## Searching crystals of four elements for a given maximum zone-centre phonon frequency without LO shift

We look among 9 crystals of four elements for one whose maximum zone-centre phonon frequency without LO shift equals 329.73 cm⁻¹ to within 20.00 cm⁻¹. Each candidate in turn receives an r2SCAN calculation in GPAW. For each candidate, the volume per atom is already known from previous calculations. The table collects these values.

```
candidate	structure	volume per atom (Å³)
Zn4Te2SeS	P-42m	24.46
ZnGeCS	Pmm2	15.56
ZnHgTeSe	R3m	28.84
AlGaIn2Sb4	Amm2	31.82
B4SbAsP2	Pmm2	13.60
Mg2AlAgSe4	I-42m	25.50
GaSnPbH	P3m1	21.27
KNaAl2Ge2	P4mm	23.78
BaPbPBr	Pmm2	44.94
```

The choice of the next candidate follows a trend seen in earlier results for crystals of four elements: a larger volume per atom mostly comes with a lower maximum zone-centre phonon frequency without LO shift.

A first calculation, for B4SbAsP2, returns 742.84 cm⁻¹. Since the result exceeds the target, the next candidate has a larger volume per atom. We take KNaAl2Ge2 (23.78 Å³) and find 337.91 cm⁻¹. This is the crystal the search looks for, and the search ends after two runs.